### Dependence of the lattice parameter a of In4Te2SeS (single layer) on share of In replaced by Ga

Calculations with PET-OMAD-S, performed in UPET 0.3.1, were used to establish at which share of In replaced by Ga the lattice parameter a of In4Te2SeS (single layer) came to 3.93 Å within a tolerance of 0.01 Å. Only the settings 0, 25, 50, 75 and 100 % were accessible to the calculations.

The initial setting was 100 %, for which 3.88 Å was obtained.

Because the opening run sat at an extreme of the range and its result fell short of the target, the search continued from the one side left open. Setting 75 % was tried next and yielded 3.93 Å. This met the target of 3.93 Å within the tolerance, and no further runs were made.